Target: interlayer binding energy of 0.1901 J/m², tolerance 0.0070 J/m². Candidates: 9 sheets that contain tellurium. Method: rev-vdW-DF2. Program: Quantum ESPRESSO. Calculations are made one candidate at a time.

Earlier calculations give the following values of layer spacing for the candidates.

```
candidate                     form  layer spacing (Å)
PtTe          parallel, Te over Te             7.5435
MoTe2      turned 180°, Te over Te             7.7981
MoTeSe     turned 180°, Te over Mo             6.8074
WTe2       turned 180°, Te over Te             7.8031
GeBi2Te4      parallel, Te over Te            14.9241
GaInTe2    turned 180°, Te over In             8.7387
CoTe2      turned 180°, Te over Te             6.0207
SnTeS       turned 180°, Te over S             7.0812
PbBi2Te4      parallel, Te over Te            15.2768
```

Selection rule, valid for sheets that contain tellurium: a larger layer spacing mostly indicates a lower interlayer binding energy, according to earlier results.

1. The first candidate is WTe2. Its interlayer binding energy is 0.2197 J/m².
2. Above target. Selecting a larger layer spacing: GeBi2Te4, layer spacing 14.9241 Å, result 0.1871 J/m².

This crystal meets the criterion, which concludes the search.